Among 11 crystals of space group I-42d, one with a minimum direct gap of 4.3 eV to within 0.1 eV was sought. Candidates were calculated one at a time with r2SCAN in VASP.

Listed below is the mean nearest-neighbour distance for each candidate, as known from earlier calculations.

```
candidate  mean nearest-neighbour distance (Å)
MgGeP2                                    2.38
MgSiN2                                    1.83
SrSiAs2                                   2.55
CaSiAs2                                   2.50
GaCuTe2                                   2.59
SnSe2                                     2.55
Sc2SnTe                                   2.83
TiCdN2                                    2.01
Al2GeSe                                   2.46
Cd2GeO4                                   1.90
CdSnP2                                    2.54
```

In earlier results for crystals of space group I-42d, a larger mean nearest-neighbour distance usually came with a smaller minimum direct gap. Candidates were selected with this in mind.

1. To begin, SrSiAs2 is taken, giving a minimum direct gap of 1.4 eV.
2. Since the value falls short, a candidate with a smaller mean nearest-neighbour distance comes next. That is MgSiN2 (1.83 Å), which gives 4.3 eV.

This crystal is therefore the one sought, and the search ends here.